## A wanted formation energy and where to find it among crystals that contain scandium

Among 9 crystals that contain scandium, we look for one whose formation energy equals -3.5415 eV/atom to within 0.0900 eV/atom. The formation energy is calculated with LDA in SIESTA, one candidate after another. Earlier calculations provide the mean nearest-neighbour distance for each of the candidates, and we collect these values in the table that follows.

```
candidate,structure,mean nearest-neighbour distance (Å)
Sc2GaInN4,P2/m,2.20
ScCo6Ge6,P6/mmm,2.42
Sc3SbTe6,R3m,2.87
Sc2Ge2O5,P-3m1,2.17
Sc3Hf,P-6m2,3.07
Sc2HgTe2S2,R3m,2.61
ScNbO4,Cmmm,1.98
NaScS2,R-3m,2.61
Sc2InBiO6,Cm,2.10
```

Among crystals that contain scandium, a larger mean nearest-neighbour distance has mostly gone together with a higher formation energy in earlier results. We use this trend to decide which candidate to try next.

For the first candidate, Sc2InBiO6, the formation energy comes to -2.8107 eV/atom. Since the result is too high, ScNbO4 comes next. Its mean nearest-neighbour distance of 1.98 Å is smaller. The calculation gives -3.5686 eV/atom. That falls within the tolerance, so the search ends here with this crystal after two runs.